Crystals of space group P6/mmm: looking for a given mean nearest-neighbour distance

The task is to find which of 12 crystals of space group P6/mmm has a mean nearest-neighbour distance of 2.0790 Å, within 0.0300 Å. We calculate the mean nearest-neighbour distance for one candidate at a time with PW91 in SIESTA. Before starting, here is the mean atomic mass of every candidate, taken as known.

| candidate | mean atomic mass (u) |
|---|---|
| WO3 | 57.96 |
| Ti | 47.87 |
| YGa2 | 76.12 |
| LaIr5 | 183.34 |
| CaPd5 | 95.36 |
| HfB2 | 66.70 |
| AlB2 | 16.20 |
| SrGa2 | 75.69 |
| TaB2 | 67.52 |
| ZrB2 | 37.61 |
| LaPt5 | 185.72 |
| CaPt5 | 169.25 |

We can use a trend from earlier results here. For crystals of space group P6/mmm, those with a higher mean atomic mass mostly also have a larger mean nearest-neighbour distance. The first candidate is AlB2, and its mean nearest-neighbour distance comes out as 1.9665 Å. The value is below the target, so we go to a higher mean atomic mass. ZrB2, with 37.61 u, gives 2.0733 Å. ZrB2, with 2.0733 Å, meets the target of 2.0790 Å. That took two runs.